Finding the pressure that gives AlGa2N3 (P3m1) the change in volume per atom I want

To find the pressure at which AlGa2N3 (P3m1) has a change in volume per atom of -5.79 % (within 0.20 %), I ran a series of PET-OMat-S calculations with UPET. We can run the calculation at 3, 6, 9 and 12 GPa and at no other setting.

Starting at 6 GPa, the calculation yields -3.18 %. The value is above the target. With only one run there is no way to know which direction helps, so a second calculation at 9 GPa follows and yields -4.57 %.

Following a linear estimate based on the last two runs, the target lies near 11.6 GPa. The nearest available choice, 12 GPa, gives -5.85 %. The result is within the tolerance, which ends the search after three runs.